# Search for the biaxial strain in the (0001) plane that gives Al3GaO6 (R-3) the wanted band gap

For Al3GaO6 (R-3), the biaxial strain in the (0001) plane was sought at which the calculated band gap equals 4.791 eV within 0.030 eV. All runs used PBE in GPAW 26.7.0. Prior to computing the properties, each structure was relaxed with PBEsol. Runs are restricted to -2, -1, 0, +1 and +2 %.

The search begins at 0 %, where the result is 4.662 eV. This is below the target, and since a single run does not show which direction to take, a second run follows at +1 %, giving 4.453 eV. Next, -1 % is chosen as the available setting nearest to -0.6 %, where a straight line through the last two results meets the target. It gives 4.811 eV. The result meets the target of 4.791 eV within the tolerance, which ends the search.